**Locating the strain along [010] under uniaxial stress at which NbWS4 (Cm) attains a given mean nearest-neighbour distance**

For NbWS4 (Cm), the question is which strain along [010] under uniaxial stress brings the mean nearest-neighbour distance to 2.4112 Å, within 0.0004 Å. This is answered by calculations with r2SCAN+D3(BJ) in VASP. Runs are limited to -4.5, -3, -1.5 and 0 %, and no intermediate settings are available.

The initial calculation at 0 % yields 2.4162 Å. Physically, stretching a crystal usually moves its atoms apart. As the value so far is too high, the next run was made with -1.5 %, which yields 2.4146 Å. From the last two runs, a linear estimate puts the target at roughly -4.7 %. The run at -4.5 %, the nearest available setting, gives 2.4081 Å. A linear estimate from the last two results places the target near -3.1 %. We therefore run at -3 %, the closest available setting, and obtain 2.4114 Å. This agrees with the target of 2.4112 Å within the tolerance, and the search ends after four runs.